This search goes through 9 crystals of space group I4/mmm to find one with a maximum zone-centre phonon frequency without LO shift of 589 cm⁻¹ within 50 cm⁻¹. The calculations use PET-OMAD-S in UPET 0.3.1, one crystal at a time. For each candidate, the mean nearest-neighbour distance is already known from previous calculations. The values are:

| candidate | mean nearest-neighbour distance (Å) |
|---|---|
| Nb2S5 | 2.320 |
| HfTa2C3 | 2.219 |
| TaMo2 | 2.725 |
| MgC2 | 1.565 |
| MgN2 | 1.563 |
| Sc3AlN4 | 2.146 |
| CdAg2 | 2.833 |
| Cs2HgO2 | 2.311 |
| TaW2 | 2.741 |

For crystals of space group I4/mmm, previous results indicate that the maximum zone-centre phonon frequency without LO shift is mostly lower where the mean nearest-neighbour distance is larger. This trend is used to choose candidates.

1. The search begins with MgN2. Its calculated maximum zone-centre phonon frequency without LO shift is 1488 cm⁻¹.
2. The result lies above the target. We therefore move to a larger mean nearest-neighbour distance and calculate Nb2S5 (2.320 Å), which yields 499 cm⁻¹.
3. A straight line through the last two results places the target at a mean nearest-neighbour distance of about 2.251 Å. The closest remaining candidate is HfTa2C3 (2.219 Å), which gives 662 cm⁻¹.
4. Following a straight line through the last two results, the target should lie near a mean nearest-neighbour distance of 2.264 Å. The closest remaining candidate, Cs2HgO2 at 2.311 Å, gives 605 cm⁻¹.

Since this is within the tolerance of the target, no further crystals need to be examined.